# Finding the pressure that gives AlB3N4 (Imm2) a chosen lattice parameter c

This search asks which pressure gives AlB3N4 (Imm2) a lattice parameter c of 4.718 Å, with a tolerance of 0.001 Å. The answer comes from a series of calculations with rVV10 in the unnamed plane-wave code. Only 0, 1, 2 and 4 GPa are available as settings for the runs, and any answer must be chosen from among them.

A first run at 2 GPa gives us 4.714 Å.

With a value that is too low, we can use what physics tells us to pick the next setting. In this case pressure usually shortens the lattice parameters, which points toward 1 GPa, and that setting gives 4.718 Å.

The result lies within the tolerance, which means the search is finished. Reaching 4.718 Å took two runs.